**Crystals that contain sodium: identification of a crystal with a specified band gap**

Among 8 crystals that contain sodium, a crystal with a band gap of 1.679 eV, within 0.080 eV, was sought. The band gap was calculated for one candidate at a time with RPBE+U in VASP. The calculations used crystal structures that had been relaxed with PBE. The following table lists the known mean atomic mass of each candidate.

| candidate | structure | mean atomic mass (u) |
|---|---|---|
| KNaH2S2 | Pccm | 21.37 |
| Na3PO4 | I-42m | 20.49 |
| NaCuH2S2 | Pccm | 25.45 |
| NaLiH2S2 | Pccm | 16.01 |
| Na3BiO4 | I-42m | 42.74 |
| Na3VO4 | I-42m | 22.99 |
| Na2TiNiO4 | P2/m | 27.07 |
| NaAgH2S2 | Pccm | 32.83 |

Among crystals that contain sodium, a higher mean atomic mass has mostly gone with a smaller band gap in earlier results, and the selection was made accordingly.

The calculation for Na3VO4, taken first, yields 4.250 eV.

The value lies above the target. Na3BiO4, whose mean atomic mass is higher at 42.74 u, was calculated next and gives 1.643 eV.

With this result within the tolerance, the search is complete. It required two runs.